Setting the lattice parameter a of Zr (fcc) by adjusting the share of Zr replaced by Ti

Using PBEsol as run in VASP, calculations are performed for Zr (fcc) at several values of the share of Zr replaced by Ti until its lattice parameter a lies within 0.0200 Å of 4.4150 Å. For this question, the available settings are 0, 25, 50, 75 and 100 %. Runs at any setting in between cannot be made.

Starting at 50 %, the calculation returns 4.2687 Å. The result so far is too low, but with only one point the direction of change is not yet known. A second run at 0 % gives 4.4655 Å. The target is enclosed by the runs at 0 % and 50 %. A calculation at 25 %, which lies between them, gives 4.3703 Å. No available setting meets the target. The neighbouring settings 0 % and 25 % give results on either side of 4.4150 Å, but both lie outside the tolerance. Of the two, 25 % comes closer, with 4.3703 Å, and a linear interpolation between them places the target at about 13 %.